For MgZnSe2 (P3m1), the share of Mg replaced by Cd is varied until the calculated band gap equals 1.9 eV within 0.1 eV. All runs use PBE+D3(BJ)+U in VASP. Calculations are available only at the settings 0, 33.3, 66.7 and 100 %.

At 100 %, the first calculation yields 0.8 eV.

The result of the first run, made at an end of the range, is too low. Only settings on one side are left, and 66.7 % comes next, giving 1.2 eV.

A straight line through the last two runs reaches the target at about 8 %. The nearest available setting is 0 %, which gives 1.9 eV.

The result falls within the tolerance, which ends the search after three runs.